Setting the lattice parameter b of TaSbO5 (Cmmm) by variation of pressure

For TaSbO5 (Cmmm), the pressure was sought at which the lattice parameter b equalled 8.0159 Å to within 0.0700 Å. The lattice parameter b was calculated with PBE using Quantum ESPRESSO. The calculations were restricted to 0, 5, 10 and 20 GPa, and no other settings were available.

The search began at 5 GPa, where the result was 9.1043 Å. The current value was too high, and because pressure usually shortens the lattice parameters, the search turned to the side this implied. At 10 GPa the result was 8.8018 Å.

Drawing a straight line through the two most recent results gave an estimate of about 23.0 GPa. At 20 GPa, the nearest setting available, the value was 8.0543 Å. This met the target of 8.0159 Å within the tolerance, and no further runs were made.